Which thickness of a film with (11-20) faces brings the density of states near the Fermi level of TiS (WC type) to 0.858 states/eV per atom? We accept anything within 0.006 states/eV per atom. To find out, we run LDA in GPAW. There are runs at 6.4, 8, 9.6 and 11.2 Å. Those are the only settings we can use.

At 8 Å, the first run gives 0.952 states/eV per atom.
We are above the target. To learn which way to move, we run at 11.2 Å. The result is 0.861 states/eV per atom.
That is close enough to the target. The search took two runs.